Goal: a mean nearest-neighbour distance of 2.601 Å, within 0.030 Å, among 9 crystals that contain scandium. Candidates are run singly with r2SCAN in VASP. Each candidate's mean atomic mass is known in advance:

| candidate | mean atomic mass (u) |
|---|---|
| LuScNb2O8 (P2) | 44.5 |
| Sc2Al2InN5 (R-3m) | 32.9 |
| RbScRu2O6 (I-42m) | 42.9 |
| ScNiPt4 (Cmmm) | 147.3 |
| ScIr2 (cubic Laves) | 143.1 |
| MgSc2Se4 (spinel) | 61.4 |
| ScInCd2O5 (P6_3/mmc) | 51.6 |
| Sc2Sn2O7 (Fd-3m) | 39.9 |
| ScGa3O6 (Cm) | 35.0 |

Earlier results for crystals that contain scandium show that those with a higher mean atomic mass mostly have a larger mean nearest-neighbour distance. This guides the choice of the next candidate. The first candidate is ScInCd2O5, with a mean nearest-neighbour distance of 2.154 Å. To raise the value, ScNiPt4 (mean atomic mass 147.3 u, so higher) is tried: 2.588 Å. The target is met within the tolerance, and this crystal ends the search.